The aim is a crystal among 15 crystals that contain cobalt whose volume per atom is 11.438 Å³, within 0.100 Å³. The volume per atom is obtained with PBEsol in VASP 6.6.1 for one candidate after another.

The table lists the known mean atomic mass of every candidate.

\begin{tabular}{lrr}
\hline
candidate & structure & mean atomic mass (u) \\
\hline
Fe3Co2Ni7 & Amm2 & 58.02 \\
Al3CoCuPt & P4mm & 66.42 \\
FeCo & Cmme & 57.39 \\
Fe4CoNi2Pt & P4/mmm & 74.35 \\
CoNi2PtGe4 & Pm & 82.74 \\
Co6NiPd & Pmm2 & 64.84 \\
Co7NiSi8 & R3 & 43.49 \\
ZnCoTe2 & P4/mmm & 94.88 \\
Co2Cu3Ag & Pm & 69.40 \\
CoNi2Pt12 & I4/m & 167.82 \\
TaCo2Sn & Heusler & 104.38 \\
CoRu & P3m1 & 80.00 \\
Ti5Co11 & P4mm & 55.47 \\
Co2PdPtSi4 & Pm & 66.46 \\
Ga4Co3Ir & Im-3m & 80.99 \\
\hline
\end{tabular}

Among crystals that contain cobalt, a higher mean atomic mass has mostly gone with a larger volume per atom in earlier results. The search uses this to pick the next candidate. For CoNi2PtGe4, the first candidate, the volume per atom comes out as 13.762 Å³. Since the value is above the target, Ti5Co11 is chosen for its lower mean atomic mass of 55.47 u. Its result is 11.503 Å³. The search ends with this crystal, which meets the target of 11.438 Å³ after two runs.